## Finding the biaxial strain in the (001) plane that gives NbGa3 (I4/mmm) a chosen strain normal to the plane

The question is at which biaxial strain in the (001) plane the strain normal to the plane of NbGa3 (I4/mmm) reaches -0.64 %, within 0.07 %. Calculations with LDA in GPAW answer it. Runs are available only at the following settings: -1.5, -0.75, +0.75 and +1.5 %.

At +0.75 % the result is -0.34 %. The value so far is too high. It is known that a crystal that is stretched in a plane usually gets thinner across it. The next setting is chosen on the side this points to. That setting is +1.5 %. It gives -0.67 %. This is close enough to the target. No further runs are needed.